This run series determines the biaxial strain in the (110) plane at which the bulk modulus of SiC (zinc blende) reaches 160.4 GPa, within 3.0 GPa. Each run is a PBEsol calculation in Quantum ESPRESSO 7.5. Runs are possible only at the following settings: 0, +1.5, +3 and +4.5 %.

The starting setting is 0 %. The calculated value there is 222.0 GPa. With +1.5 %, the second run gives 200.5 GPa. It is chosen because the first run, made at the end of the range, gave a value that is too high. Only one side of the range was left to search. A straight line through the last two runs reaches the target at about +4.3 %. The nearest available setting is +4.5 %. The run at +4.5 % gives 159.3 GPa. This meets the tolerance. The workflow ends the search.